Li3N (P6/mmm): setting the volume per atom by biaxial strain in the (0001) plane

For Li3N (P6/mmm), we search for the biaxial strain in the (0001) plane that gives a volume per atom of 11.13 Å³, with a tolerance of 0.05 Å³. The calculations use PBEsol in VASP. You can pick from -2.4, -1.2, 0, +1.2 and +2.4 %, and no other settings are possible for the runs.

At 0 %, our first calculation gives 10.86 Å³. The result so far is too low. Since stretching a crystal usually gives it more volume, the next run uses +1.2 %, which gives 11.11 Å³. This value is close enough to the target, and we stop after two runs.